We want to find the pressure at which ZnSe (wurtzite) has a lattice parameter a of 4.002 Å, within 0.002 Å. The runs are done with PBE, using GPAW. It is worth stating the constraint explicitly: the only settings available for runs are 0, 0.5, 1 and 2 GPa.

The first calculation is done at 0 GPa. It gives 4.047 Å. The value so far is too high. Since pressure usually shortens the lattice parameters, the next setting should lie on the side this indicates, and so we take 0.5 GPa, which gives 4.035 Å. From a linear estimate based on the last two runs, the target should lie near 1.88 GPa. The run at 2 GPa, as close as the settings allow, gives 4.002 Å. This is within the tolerance, and the search is complete after three runs.